Using the unnamed code with r2SCAN, we calculate the electron affinity of 9 films with (111) faces one at a time, until one reaches 0.811 eV within 0.200 eV.

For each candidate, the band gap from earlier calculations is as follows.

\begin{tabular}{lrrr}
\hline
candidate & crystal structure & film & band gap (eV) \\
\hline
Ge3Cl(111) & – & 10 Å, H-capped, Cl at the surface & 0.62 \\
Li2Se(111) & antifluorite & 17.4 Å & 3.68 \\
CdF2(111) & fluorite & 15.8 Å & 3.91 \\
CaF2(111) & fluorite & 9.4 Å & 7.57 \\
Ca3Cl2F4(111) & – & 9 Å, Cl at the surface & 6.18 \\
Cd3Br2F4(111) & – & 10 Å, Br at the surface & 2.69 \\
YB6(111) & Pm-3m & 4.7 Å & 0.23 \\
Cd3Cl2F4(111) & – & 10 Å, Cl at the surface & 3.56 \\
Cs2TeCl6(111) & Fm-3m & 12.1 Å & 2.97 \\
\hline
\end{tabular}

Among films with (111) faces, a larger band gap has mostly gone with a smaller electron affinity in earlier results, and the search uses this as a guide.

First up is Li2Se(111): 1.074 eV.

Above target, so we choose a larger band gap. CdF2(111) (3.91 eV) gives 4.685 eV.

Contrary to the rule of thumb, CdF2(111) moved further from the target. Band gap alone does not decide the outcome, and we carry on. With the result too high, we turn to CaF2(111), which has a larger band gap (7.57 eV). Result: 0.918 eV.

This crystal is the one sought, so the search ends after three runs.